This section records a search among 17 crystals of four elements for one with a volume per atom of 21.395 Å³, within 0.700 Å³. Each candidate was calculated in turn with vdW-DF-C09 in SIESTA 5.4.2.

The mean atomic mass of each candidate is already known and is listed below.

| candidate | structure | mean atomic mass (u) |
|---|---|---|
| ScGaCu2O4 | P-3m1 | 38 |
| La2Al4Ni3Ag3 | Amm2 | 74 |
| NbInP2Cl2 | P2/m | 57 |
| Ba2ZrNbO6 | P4/mmm | 55 |
| LiScAs2O7 | C2 | 29 |
| In2Cu2SeS3 | C2 | 66 |
| CoNiPt2Ge4 | Pm | 100 |
| LaCoNiGe2 | P4/mmm | 80 |
| NiPtIr2Si4 | Pm | 94 |
| Ca2TiGeN4 | I-4 | 32 |
| GaIn4As3P2 | R3m | 82 |
| SbAsTe2Se | R3m | 106 |
| ZrHfSO3 | Pmm2 | 58 |
| Na2TaNbO6 | R3 | 42 |
| Ba2TaBiO6 | P2_1/c | 76 |
| Li2VSbO6 | R-3 | 28 |
| Cs2MnTlCl6 | Fm-3m | 74 |

For crystals of four elements, earlier results indicate that a higher mean atomic mass mostly goes with a larger volume per atom, and I chose the candidates with this in mind.

1. For the first candidate, GaIn4As3P2, the volume per atom is 26.668 Å³.
2. Too high, so I looked for a lower mean atomic mass and took NbInP2Cl2 (57 u). The result is 21.419 Å³.

This crystal meets the target of 21.395 Å³, and I ended the search here.